# Screening crystals that contain ruthenium by density of states near the Fermi level

One of 13 crystals that contain ruthenium is to be found whose density of states near the Fermi level is 0.57 states/eV per atom, to within 0.03 states/eV per atom. PBEsol calculations in FLEUR MaX-R8.1 treat one candidate at a time. Structures had been relaxed with PBE before these calculations.

The table lists the known mean atomic mass of each candidate.

| candidate | structure | mean atomic mass (u) |
|---|---|---|
| Ru2SiGe | Pmn2_1 | 75.7 |
| BaSrRu2O6 | Fm-3m | 52.3 |
| NbRu2 | cubic Laves | 98.3 |
| Ru2Mo | cubic Laves | 99.4 |
| Al5Co2Ru3 | C2/m | 55.6 |
| Ti2RuMo | P2/m | 73.2 |
| Co3NiRu4 | P4/mmm | 80.0 |
| HgRu3C | Pm-3m | 103.2 |
| NiRhRu2 | P3m1 | 90.9 |
| Cu2Ru | I4/mmm | 76.1 |
| IrRu | WC type | 146.6 |
| IrRu | P4/mmm | 146.6 |
| NbRuN2 | P4/mmm | 55.5 |

Guide: among crystals that contain ruthenium, earlier results link a higher mean atomic mass with a higher density of states near the Fermi level in most cases.

The search starts with NiRhRu2, which gives 1.25 states/eV per atom.

The result is above the target. A lower mean atomic mass is needed, so BaSrRu2O6 (52.3 u) comes next and gives 0.58 states/eV per atom.

This is the crystal sought, and the search stops here after two runs.